Search among crystals that contain arsenic for a set minimum direct gap

The aim is to find which of 13 crystals that contain arsenic has a minimum direct gap of 0.59 eV, to within 0.10 eV. The minimum direct gap is calculated for one candidate at a time with WC in Quantum ESPRESSO. The crystal structures were relaxed beforehand with PBE. For each candidate, the mean atomic mass is known in advance:

```
candidate    structure  mean atomic mass (u)
AlIn2AsP2         P3m1                 65.58
BiAsO4          I4_1/a                 57.98
Al2SbAs            R3m                 62.66
Al5GaSb2As4         P1                 62.32
Al4AsP3           Amm2                 34.47
Al3Sb2As          Imm2                 66.56
Ga4As3P           Amm2                 66.83
MgSiAs2         Pna2_1                 50.56
CsTlAs2F12         P-1                 44.69
BiAsO4            Cmcm                 57.98
Al2SbAs          P-4m2                 62.66
Ga2BAsN4            Pm                 35.15
Al4Ga3As7          R3m                 60.11
```

Earlier results for crystals that contain arsenic show that those with a higher mean atomic mass mostly have a smaller minimum direct gap, which guides the choice of candidate. The first candidate is Ga2BAsN4, with a minimum direct gap of 1.61 eV. Too high, so CsTlAs2F12 is chosen next for its higher mean atomic mass of 44.69 u. Its result is 5.00 eV. For CsTlAs2F12 the result moves away from the target, which shows that the mean atomic mass does not decide everything. As the result is too high, the search moves to a higher mean atomic mass, choosing Ga4As3P (66.83 u). This gives 0.31 eV. A linear estimate from the last two results points to a mean atomic mass of roughly 65.51 u. The closest remaining candidate is AlIn2AsP2, at 65.58 u, which gives 0.40 eV. Too low, so Al2SbAs (R3m) is chosen next for its lower mean atomic mass of 62.66 u. Its result is 0.27 eV. Al2SbAs (R3m) goes against the expected trend, moving the result away from the target. Other factors besides the mean atomic mass must matter. As the result is too low, the search moves to a lower mean atomic mass, choosing Al4Ga3As7 (60.11 u). This gives 0.66 eV. The search is complete after six runs, as this is the crystal sought.